This entry looks for the biaxial strain in its plane at which Sb2SeS2 (single layer) has an electron affinity of 4.62 eV, within 0.02 eV. The runs use PBEsol in PySCF. Structures were relaxed beforehand with r2SCAN. Calculations can be run at -1.5, 0, +1.5 and +3 % and at no other settings.

First run: 4.49 eV at 0 %. The value lies below the target. A second point is needed. At -1.5 %, the result is 4.36 eV. The last two points, joined by a straight line, meet the target at about +1.5 %. The closest setting on offer is +1.5 %. There the value is 4.61 eV. The result meets the target within the tolerance. No further runs are needed.

The complete set of runs is tabulated here in sequence.

```
strain (%)  electron affinity (eV)
0                             4.49
-1.5                          4.36
1.5                           4.61
```